Which biaxial strain in the (10-10) plane gives SiC (P6_3mc) the wanted strain normal to the plane

At which biaxial strain in the (10-10) plane does SiC (P6_3mc) have a strain normal to the plane of -0.30 %, within 0.03 %? The calculations below, done with r2SCAN+D4 in the unnamed plane-wave code, answer this. Settings other than -1, -0.5, +0.5 and +1 % cannot be run.

At -0.5 %, the first run gives 0.16 %. The value so far is too high. Since a crystal that is stretched in a plane usually gets thinner across it, the next run was +0.5 %, which gave -0.15 %.

Drawing a straight line through the last two results puts the target near +0.98 %. I ran the nearest setting, +1 %, and got -0.30 %. This lies within the tolerance of the target, which ends the search.

The table lists every run from the steps above, in order.

| strain (%) | normal strain (%) |
|---|---|
| -0.5 | 0.16 |
| 0.5 | -0.15 |
| 1 | -0.30 |